Which biaxial strain in the (001) plane brings the strain normal to the plane of ZrTi6N7 (C2/m) to −0.361 %, give or take 0.090 %? Runs with PBEsol in VASP 6.6.1 settle it. The available runs cover -1.5, -0.75, +0.75 and +1.5 % and nothing in between.

Starting from −1.5 %, the calculation gives 0.906 %.
So far the result is too high, and a crystal that is stretched in a plane usually gets thinner across it. That points the search toward −0.75 %, where the value becomes 0.439 %.
A linear estimate from the last two results points to about +0.53 %. We run the nearest available setting, +0.75 %, and get −0.413 %.
This result falls inside the tolerance, and the search stops here.